The target is an ionisation energy of 8.164 eV, within 0.090 eV, among 13 films with (110) faces that contain oxygen. Calculations with PBEsol in VASP 6.6.1 were done for one candidate at a time. Values of the mean nearest-neighbour distance from earlier calculations are available for all the candidates and are listed in the table.

```
candidate        crystal structure                     film  mean nearest-neighbour distance (Å)
Zr3Hf2O10(110)                   –   7 Å, Hf at the surface                                1.982
HfO2(110)                 I4_1/amd                    5.6 Å                                1.947
Mg2ZnSnO4(110)                I4mm                    4.3 Å                                2.000
TaNO(110)                     C2/m                    3.7 Å                                1.907
Si2N2O(110)                 Cmc2_1                   14.1 Å                                1.661
Mg2ZnBeO4(110)                   –   8 Å, Be at the surface                                1.938
Cd2As2O7(110)                 C2/m                   16.4 Å                                1.802
SiO2(110)                   rutile                    5.9 Å                                1.703
ZrSiO4(110)               I4_1/amd                    4.7 Å                                1.731
CaV2O6(110)                   C2/m                   13.7 Å                                1.760
Ta2O5(110)                    Cmmm                    7.3 Å                                1.888
Cd2As2SeO6(110)                  –  11 Å, Se at the surface                                1.847
In2Ge2O7(110)                 C2/m                   10.5 Å                                1.831
```

Among films with (110) faces that contain oxygen, previous results show that the ionisation energy is mostly lower where the mean nearest-neighbour distance is larger, so the choice was guided by the mean nearest-neighbour distance. First, Ta2O5(110) was calculated, and the result is 6.662 eV. The result falls short of the target, so SiO2(110) was chosen for its smaller mean nearest-neighbour distance (1.703 Å). It gives 8.161 eV. This meets the target: SiO2(110) gives 8.161 eV, after two runs altogether.